Which of 13 crystals of three elements has a longitudinal speed of sound of 3.316 km/s, within 0.200 km/s? To find out, the longitudinal speed of sound is calculated with PET-MAD-S 1.6 in UPET, one candidate at a time.

From earlier calculations, the mean nearest-neighbour distance of each candidate is already known:

```
candidate         mean nearest-neighbour distance (Å)
InAgS2 (I-42d)                                 2.5005
CaZnCu4 (Cmmm)                                 2.5627
GaAlN2 (R-3m)                                  2.0474
Al4RuOs (P2_1/c)                               2.5746
CaPbF4 (R-3m)                                  2.4023
Nb3Ga3N8 (Pm)                                  1.9275
ZrTaV4 (Pmma)                                  2.6552
Hf3Ge3N8 (R3)                                  1.8881
AuPdPb8 (C222)                                 2.9153
AlGa4Bi5 (I-4)                                 2.7530
TaNb2C3 (P-6m2)                                2.1279
Si4GeC5 (Cm)                                   1.8923
Pb5SeS4 (R-3m)                                 3.0028
```

A pattern from earlier results for crystals of three elements helps here: those whose mean nearest-neighbour distance is larger mostly have a longitudinal speed of sound that is lower. The first candidate is CaPbF4, with a longitudinal speed of sound of 4.495 km/s. The value is above the target, so the next choice is Al4RuOs, with a larger mean nearest-neighbour distance of 2.5746 Å, and it gives 6.188 km/s. The result for Al4RuOs moved away from the target, against the rule of thumb, so mean nearest-neighbour distance is not all that counts. The search continues. Since the result is too high, the search turns to Pb5SeS4, whose mean nearest-neighbour distance is larger at 3.0028 Å. Its result is 3.444 km/s. The answer is Pb5SeS4: its value of 3.444 km/s meets the target, found after three runs.